The aim is to find, among 10 crystals of two elements, one whose minimum optical phonon frequency equals 90 cm⁻¹ within 9 cm⁻¹. Candidates are calculated one at a time with PBE, using CP2K.

Earlier calculations give the bulk modulus for every candidate, as listed in the following table.

| candidate | bulk modulus (GPa) |
|---|---|
| TaB2 (P6/mmm) | 304 |
| Al7Sn (P4/mmm) | 63 |
| HfO2 (rutile) | 217 |
| TcO3 (ReO3 type) | 212 |
| PtAs2 (Pnnm) | 128 |
| Ge7C (P3m1) | 69 |
| MoSi2 (I4/mmm) | 206 |
| NbIr3 (Cu3Au type) | 318 |
| SiGe (P3m1) | 74 |
| NbMo2 (I4/mmm) | 230 |

Earlier results for crystals of two elements link a higher bulk modulus to a higher minimum optical phonon frequency in most cases, and the candidates are chosen accordingly.

The calculation begins with TcO3 and yields 281 cm⁻¹. The value is too high. We therefore turn to Al7Sn, whose bulk modulus is lower at 63 GPa, and obtain 75 cm⁻¹. From the last two results, a linear estimate suggests a bulk modulus of about 74 GPa. Among the remaining crystals, SiGe (74 GPa) is closest, and its value is 65 cm⁻¹. The result for SiGe does not follow the expected trend and moves away from the target. The bulk modulus is therefore not the sole influence, and further candidates are calculated. Being below the target, the result calls for a higher bulk modulus. The next candidate, PtAs2 at 128 GPa, gives 93 cm⁻¹. The search is thus complete after four runs, with this crystal as the result.